For ZnO (zinc blende), the biaxial strain in the (111) plane is varied until the isotopically pure lattice thermal conductivity at 300 K equals 57.5 W/(m K) within 0.5 W/(m K). Each run uses PET-OMAD-S in UPET. The settings at which a run can be performed are 0, +1.5, +3 and +4.5 %, and no intermediate values are available.

The first run, at 0 %, gives 58.4 W/(m K). The first run used the outermost setting and gave a value that is too high. Only settings on one side remain, so the next run uses +3 %. It gives 47.9 W/(m K). The target lies between the results at 0 % and +3 %, so the next run is at +1.5 %, between them. It gives 55.8 W/(m K). Final state of the search: no setting within the tolerance. The results for the neighbouring settings 0 % and +1.5 % enclose 57.5 W/(m K). Of the two, 0 % comes closest, at 58.4 W/(m K). The straight-line estimate for reaching the target is about +0.5 %.

The following table records each run in the sequence in which it was performed.

```
strain (%)	lattice thermal conductivity at 300 K, single isotopes (W/(m K))
0	58.4
3	47.9
1.5	55.8
```